Below, the biaxial strain in the (0001) plane is varied for MgZnO2 (R-3m) until its volume per atom lies within 0.030 Å³ of 9.963 Å³. The calculations were done in SIESTA 5.4.2 with optB88-vdW. Calculations are available only at the following settings: -2.4, -1.2, 0, +1.2 and +2.4 %.

Starting at 0 %, we obtain 9.853 Å³. Given that the value is too low and that stretching a crystal usually gives it more volume, the appropriate next setting is +2.4 %. It yields 10.195 Å³.

Drawing a straight line through the last two results, we expect the target at about +0.8 %. The run at +1.2 %, the nearest setting we can use, gives 10.024 Å³. The target of 9.963 Å³ lies between the results for 0 % and +1.2 %, two neighbouring settings, and neither comes close enough. The best available is +1.2 % at 10.024 Å³. Interpolating linearly between them puts the target at roughly +0.8 %.

For reference, all of these runs are collected in the following table, in the order they were carried out.

| strain (%) | volume per atom (Å³) |
|---|---|
| 0 | 9.853 |
| 2.4 | 10.195 |
| 1.2 | 10.024 |